Take 17 lead-doped crystals that contain oxygen. We look for a substitution energy of 6.7 eV, with a tolerance of 0.2 eV. We calculate one crystal after another with MACE-MPA-0+D3(BJ) in MACE. Earlier calculations already give the distance to the site's neighbours for each candidate. The table shows them.

| candidate | crystal structure | defect | mean distance to neighbours (Å) |
|---|---|---|---|
| AlGaO3 | C2/m | Pb-doped, cell of 30 atoms | 2.2247 |
| GaInO3 | R32 | Pb-doped, cell of 40 atoms | 2.2303 |
| Al2SiO5 | P-1 | Pb-doped, cell of 32 atoms | 2.1777 |
| AlGaCu2O4 | P-3m1 | Pb-doped, cell of 32 atoms | 2.1771 |
| Li16Nb2N8O | R-3 | Pb-doped, cell of 27 atoms | 2.7777 |
| MgZnAl4O8 | F-43m | Pb-doped, cell of 28 atoms | 2.2160 |
| Na3ClO | Pm-3m | Pb-doped, cell of 40 atoms | 2.3700 |
| NaLiNb2O6 | R3 | Pb-doped, cell of 40 atoms | 2.5278 |
| AlGa3O6 | R3 | Pb-doped, cell of 40 atoms | 2.1740 |
| AlInCdO4 | R3m | Pb-doped, cell of 28 atoms | 2.1759 |
| Al2GaInO6 | R3 | Pb-doped, cell of 40 atoms | 2.2170 |
| AlAgO2 | Pna2_1 | Pb-doped, cell of 32 atoms | 2.1498 |
| Li5NbO5 | C2/m | Pb-doped, cell of 33 atoms | 2.4672 |
| Zn2GaNO2 | Cmc2_1 | Pb-doped, cell of 36 atoms | 2.2627 |
| AlInO3 | R32 | Pb-doped, cell of 40 atoms | 2.2597 |
| ScGaBi2O6 | R3 | Pb-doped, cell of 40 atoms | 2.5612 |
| AlPO4 | C222_1 | Pb-doped, cell of 24 atoms | 2.2809 |

Earlier results give us a hint for lead-doped crystals that contain oxygen. Those with a larger distance to the site's neighbours mostly have a lower substitution energy. We let this guide the choice.

Take Pb-doped AlGa3O6 first. It gives 7.0 eV.

Above target. We go to Pb-doped MgZnAl4O8, with its larger distance to the site's neighbours of 2.2160 Å, and get 7.7 eV.

The rule of thumb fails for Pb-doped MgZnAl4O8. Its result is further from the target. The distance to the site's neighbours is only part of the picture. To bring the value down, we try Pb-doped AlPO4, with a distance to the site's neighbours of 2.2809 Å, which is larger. It returns 6.2 eV.

The last two results define a straight line. That line reaches the target near a distance to the site's neighbours of 2.2593 Å. So we take Pb-doped AlInO3, at 2.2597 Å, and get 2.6 eV.

The result for Pb-doped AlInO3 moved away from the target. That goes against the rule of thumb. So the distance to the site's neighbours is not all that matters. We fell short. So we pick Pb-doped Al2GaInO6, which has a smaller distance to the site's neighbours of 2.2170 Å. The result is 6.7 eV.

This meets 6.7 eV within the tolerance. So the search has found its crystal.